Target lattice parameter a among crystals of space group Pmm2

We screen 8 crystals of space group Pmm2 for a lattice parameter a of 3.933 Å, within 0.030 Å, calculating one candidate after another with WC in Quantum ESPRESSO. Each candidate's mean atomic mass is already available, as listed below.

| candidate | mean atomic mass (u) |
|---|---|
| CaZr2PbO6 | 52.57 |
| GaInAsP | 72.61 |
| AlGaAsP | 50.65 |
| CaTi2PbO6 | 43.90 |
| NbCrN2 | 43.23 |
| YAgTeS | 89.11 |
| ScAgTeS | 78.12 |
| GaBAsP | 46.61 |

Among crystals of space group Pmm2, a higher mean atomic mass has mostly gone with a larger lattice parameter a in earlier results. The search uses this as a guide.

We start with GaInAsP, which gives 4.053 Å. To lower the result, CaZr2PbO6 is chosen for its lower mean atomic mass of 52.57 u. It gives 4.062 Å. The result for CaZr2PbO6 moved away from the target, against the rule of thumb, so the mean atomic mass does not decide alone. The search continues. Since the value exceeds the target, GaBAsP follows, with a lower mean atomic mass (46.61 u) and a result of 3.534 Å. A linear estimate from the last two results gives a mean atomic mass of about 51.11 u. The closest remaining candidate, AlGaAsP at 50.65 u, yields 3.934 Å. This is within tolerance of the target, 3.933 Å, so this crystal is the one sought. The search took four runs.